# Determination of the biaxial strain in the (010) plane that yields a target volume per atom in Ti3MoSi4 (Pmmm)

At which biaxial strain in the (010) plane does the volume per atom of Ti3MoSi4 (Pmmm) come to 14.27 Å³, within 0.01 Å³? This is determined from r2SCAN calculations carried out in the unnamed plane-wave code. The available runs are restricted to -2.25, -1.5, -0.75 and 0 %, and no intermediate settings can be computed.

A first calculation at -2.25 % gives 14.11 Å³. The current value is too low. It is known that stretching a crystal usually gives it more volume. The search therefore moves to -1.5 %, which yields 14.20 Å³.

The straight line through the two most recent results meets the target at roughly -0.92 %. At -0.75 %, the nearest setting that can be used, the calculation gives 14.27 Å³. Since this is within the tolerance, the search terminates here, having required three runs.